## On the biaxial strain in the (0001) plane required for a chosen band gap in ZrHfS4 (P-3m1)

This search looks for the biaxial strain in the (0001) plane at which the band gap of ZrHfS4 (P-3m1) equals 0.653 eV, with a tolerance of 0.010 eV. The calculations are done with LDA in FLEUR. The structures used here are those obtained by relaxation with PBE+D3(BJ). Calculations are available only at 0, +1.5, +3 and +4.5 %.

A first calculation at 0 % yields 0.575 eV.

A value too low at the extreme setting leaves settings on one side only. Of these, +1.5 % comes next. Its result is 0.653 eV. The target was 0.653 eV. This result is within the tolerance, so no further run is needed.